**Selection among crystals that contain vanadium by elastic constant C11**

Problem: which of 13 crystals that contain vanadium has an elastic constant C11 of 81.64 GPa within 10.00 GPa? The elastic constant C11 is calculated one candidate at a time with PBE in the unnamed plane-wave code.

Earlier calculations give the following values of volume per atom for the candidates.

```
candidate             volume per atom (Å³)
VRuSb (half-Heusler)                18.376
V2Al (P4_2/mnm)                     13.984
Ba3V2O7 (I4/mmm)                    14.014
Sr2ZrVO6 (P4/mmm)                   13.039
Sc2VN3 (P-3m1)                      10.362
VSi2 (P6_422)                       12.772
V2SiC (P4/mmm)                      11.787
VNi2Sn (Heusler)                    13.838
HfVN2 (P-6m2)                       10.232
K2TaVO6 (P4/mmm)                    12.208
VO2 (I4/mmm)                        23.654
Li2NbVO6 (R-3)                      10.092
VCo2Si (Heusler)                    11.411
```

Among crystals that contain vanadium, a larger volume per atom has in earlier results mostly gone with a lower elastic constant C11. The choice of candidates follows this rule. Starting with HfVN2, the calculated elastic constant C11 is 468.26 GPa. The value is above the target, which calls for a larger volume per atom. VO2, at 23.654 Å³, gives 80.68 GPa. With 80.68 GPa, VO2 meets the target of 81.64 GPa after two runs.